# Strain along [010] under uniaxial stress required for a target volume per atom in MgZn4O5 (Imm2)

The aim is to find the strain along [010] under uniaxial stress at which MgZn4O5 (Imm2) has a volume per atom of 11.75 Å³, to within 0.01 Å³. Calculations were performed with PET-MAD-S 1.6 using UPET. Calculations are available only at the following settings: -1.2, 0, +1.2 and +2.4 %.

At 0 %, the initial calculation yields 11.80 Å³. As stretching a crystal usually gives it more volume, and the value obtained so far was too high, the search continued with −1.2 %. The result was 11.76 Å³. The target is reached at −1.2 %, where the result is 11.76 Å³, after two runs.